For CuInS2 (I-42d), runs with PBEsol in VASP 6.6.1 search for the share of S replaced by Te that brings the lattice parameter a to 6.0118 Å, within 0.0300 Å. Runs are possible only at 0, 25, 50, 75 and 100 %.

A first calculation at 0 % returns 5.4842 Å.

Too low: that was the outcome of the first run, made at the end of the available range. With the search now confined to one side, 25 % is tried next and gives 5.6521 Å.

By a linear estimate, the target lies at about 79 %. Running at the nearest setting, 75 %, yields 6.0084 Å.

The target of 6.0118 Å is met within the tolerance, and the search is complete after three runs.